Among 12 crystals that contain niobium, I searched for the one whose density of states near the Fermi level is 0.82 states/eV per atom, with a tolerance of 0.03 states/eV per atom. I calculated the density of states near the Fermi level for each candidate in turn using PBEsol+SOC in VASP 6.6.1. The crystal structures used here had already been relaxed with r2SCAN. Before calculating anything, I listed the known mean atomic mass of every candidate.

| candidate | structure | mean atomic mass (u) |
|---|---|---|
| NbCu6Mo | P4/mmm | 71.3 |
| TaNbRu3W | P4mm | 126.8 |
| Ti3NbN4 | Pmmm | 36.6 |
| NbAlCuRh | P4mm | 71.6 |
| NbCu2Pt | P4/mmm | 103.8 |
| TiNbC2 | P4/mmm | 41.2 |
| NbRu2 | I4/mmm | 98.3 |
| NbCo6Mo | P4/mmm | 67.8 |
| NbAlC2 | P4/mmm | 36.0 |
| NbMo | Cmmm | 94.4 |
| NbAlRhRu | P4mm | 81.0 |
| Nb3Cu4 | I4/mmm | 76.1 |

Since earlier results for crystals that contain niobium show that a higher mean atomic mass mostly means a higher density of states near the Fermi level, I used the mean atomic mass to decide where to look next.

The search started with Ti3NbN4, whose density of states near the Fermi level turned out to be 0.41 states/eV per atom. Since the result was below the target, I moved to a higher mean atomic mass and tried Nb3Cu4 (76.1 u), which gave 0.70 states/eV per atom. From a linear estimate based on the last two results, the target should lie near a mean atomic mass of 92.4 u. The closest remaining candidate was NbMo, at 94.4 u, which gave 0.63 states/eV per atom. With NbMo, the search moved away from the target instead of closer, so the mean atomic mass is not all that counts. I still went on with the search. Since the result was below the target, I moved to a higher mean atomic mass and tried NbCu2Pt (103.8 u), which gave 1.19 states/eV per atom. A straight line through the last two results puts the target at a mean atomic mass of about 97.6 u. Of the candidates left, NbRu2 (98.3 u) comes nearest, and it gave 0.81 states/eV per atom. That meets the target of 0.82 states/eV per atom within the tolerance, so this is the crystal I wanted, found after five runs.